### A target in-plane stress for W2MoO9 (Cmmm) and the biaxial strain in the (001) plane that yields it

We vary the biaxial strain in the (001) plane for W2MoO9 (Cmmm). The goal is an in-plane stress of −2.477 GPa, within 0.400 GPa. The calculations use PBE in VASP. The calculations can be done only at -1, -0.5, +0.5 and +1 %.

We start at +1 %. The result is 4.221 GPa. The result so far is too high. We know that more stretching needs more tensile stress. So the next run uses +0.5 %. It gives 2.155 GPa. A straight line through the last two runs reaches the target at about −0.62 %. The nearest available setting is −0.5 %. It gives −2.241 GPa. The tolerance is met. The search took three runs in total.